I sought the strain along [010] under uniaxial stress at which the density of Ta2O5 (Cmmm) reaches 7.603 g/cm³ within 0.005 g/cm³, using PBEsol calculations in SIESTA 5.4.2. Calculations can be carried out only at the following settings: -1.5, -0.75, 0, +0.75 and +1.5 %.

I began at 0 % and obtained 7.625 g/cm³. Given that stretching a crystal usually lowers its density, and that the value so far was too high, the appropriate next setting was +0.75 %. At this setting I found 7.601 g/cm³. This lies within the tolerance around the target of 7.603 g/cm³, so I ended the search after two runs. If I interpolate between the runs, I obtain about +0.688 % as the setting giving exactly 7.603 g/cm³.